# Finding the biaxial strain in the (0001) plane that gives ZrSe2 (CdI2 type) a target volume per atom

This workflow looks for the biaxial strain in the (0001) plane that brings the volume per atom of ZrSe2 (CdI2 type) to 25.4 Å³, with a tolerance of 0.1 Å³. The calculations use PBE+D3(BJ) in GPAW. Runs are available only at the following settings: 0, +1, +2 and +3 %.

The starting point is 0 %, and the result there is 24.2 Å³. Because stretching a crystal usually gives it more volume, and the value so far is too low, the workflow moves to +2 %. This run gives 25.0 Å³. The last two results define a straight line that reaches the target at about +3.0 %. Since the closest setting available is +3 %, the next run uses it and gives 25.4 Å³. With this result inside the tolerance, the workflow stops, having used three runs in total.